### Finding the strain along [0001] under uniaxial stress that gives Mo2SeS3 (P3m1) a set minimum direct gap

The task: find the strain along [0001] under uniaxial stress that gives Mo2SeS3 (P3m1) a minimum direct gap of 1.58 eV, within 0.01 eV. We calculate with GLLB-SC in GPAW 26.7.0. The geometries are those relaxed with PBE+D3(BJ), not with the method used for the values. We can run the calculation only at -3, -2, -1 and 0 %.

Run one uses 0 % and yields 1.61 eV. The first run used a setting at one end of the range and gave a value that is too high. Only settings on one side remain. The next run therefore uses -1 %, which gives 1.58 eV. That is close enough to 1.58 eV, and we stop here after two runs.